Among 8 crystals that contain chromium, I looked for one with a band gap of 0.369 eV to within 0.030 eV, running PBE in CP2K on one candidate after the other. All geometries come from an earlier relaxation with r2SCAN. The table below gives the known mean atomic mass of each candidate.

```
candidate  structure  mean atomic mass (u)
Cr2O3           R-3c                    30
CrW2MoO12     I4/mmm                    44
Cr4Se3S3          R3                    54
CrF2          P2_1/c                    30
ZrCrO3          Pnma                    38
CrAsO4          Cmcm                    32
CrWO6         P4/mmm                    41
CrSi2         P6_422                    36
```

Earlier results for crystals that contain chromium show that those with a higher mean atomic mass mostly have a smaller band gap. That guides the choice of the next candidate. The search begins with Cr4Se3S3, which gives 0.254 eV. The last result lies below the target. Going to a lower mean atomic mass, the choice is CrW2MoO12 with 44 u, giving 0.000 eV. Against the rule of thumb, CrW2MoO12 took the value further from the target. Clearly the mean atomic mass does not decide everything, and the search continues. Since the value falls short, a candidate with a lower mean atomic mass comes next. That is ZrCrO3 (38 u), which gives 0.351 eV. With this result inside the tolerance, the search is complete after three runs.